## Which of the crystals of space group P3m1 has the wanted density?

The aim is to find, among 15 crystals of space group P3m1, a crystal whose density is 9.1 g/cm³ within 0.2 g/cm³. We calculate one candidate after another, using PBE+D3(BJ) in VASP.

The mean atomic mass of each candidate is already known and is listed below.

| candidate | mean atomic mass (u) |
|---|---|
| InSbPN | 70.39 |
| TiSn2Se3S3 | 68.71 |
| VSnSe2S2 | 65.29 |
| Ta2Te3Se | 137.28 |
| GaIn3S4 | 67.80 |
| Al2B4PN5 | 16.52 |
| NbWTe2Se2 | 114.98 |
| Ge2Se3S | 69.04 |
| V4Se7S | 65.72 |
| Ta2Te2SeS | 121.36 |
| ZrSn2Te3Se3 | 105.37 |
| ZrHfSe3S | 89.78 |
| AgAuI2 | 139.66 |
| Ga8Te4SeS3 | 77.71 |
| VReTe3S | 108.67 |

Within crystals of space group P3m1, earlier results show the mean atomic masses and densities mostly rising together, with a higher mean atomic mass usually meaning a higher density. This is what guides our choice. We start with Al2B4PN5, which gives 2.9 g/cm³. Since this falls short, the next candidate should have a higher mean atomic mass. We take NbWTe2Se2, with 114.98 u, and get 8.5 g/cm³. From the last two results, a straight line reaches the target at a mean atomic mass of about 125.53 u. We take Ta2Te2SeS (121.36 u), the nearest remaining candidate, and get 9.0 g/cm³. Its value matches the target of 9.1 g/cm³ within the tolerance, so this is the crystal the search was meant to find.